### A search through crystals that contain aluminium for a wanted value of estimated Vickers hardness

Problem: among 14 crystals that contain aluminium, find one with an estimated Vickers hardness within 1 GPa of 17 GPa. Method: PBEsol, in VASP, calculating one candidate after another. Before the search, we gather the formation energy of each candidate from earlier calculations into a table.

| candidate | formation energy (eV/atom) |
|---|---|
| AlIn3N4 (Pm) | −0.35 |
| Al3AsP2 (Imm2) | −0.52 |
| AlIn2As2P (Cm) | −0.28 |
| Al5As4P (I-4) | −0.46 |
| AlB3N4 (Amm2) | −1.11 |
| Al5Sb4P (Imm2) | −0.17 |
| AlGa2InSb4 (P3m1) | −0.08 |
| Al2InP2N (Imm2) | −0.53 |
| Al3PN2 (Cmc2_1) | −1.08 |
| Al3GaSbAs3 (R3m) | −0.30 |
| Al4GaAs5 (I-4) | −0.41 |
| GaAlN2 (P3m1) | −1.07 |
| Al3AsP2 (P3m1) | −0.52 |
| Al2InSi3C3N3 (P31m) | −0.63 |

We can be guided by a trend seen before in crystals that contain aluminium: those with a higher formation energy mostly have a lower estimated Vickers hardness. A calculation for Al4GaAs5 comes first and yields 6 GPa. We are below the target, so we move to GaAlN2, with a lower formation energy of −1.07 eV/atom. Its result is 17 GPa. The result fits the target of 17 GPa, so this is the crystal we wanted. In all, the search took two runs.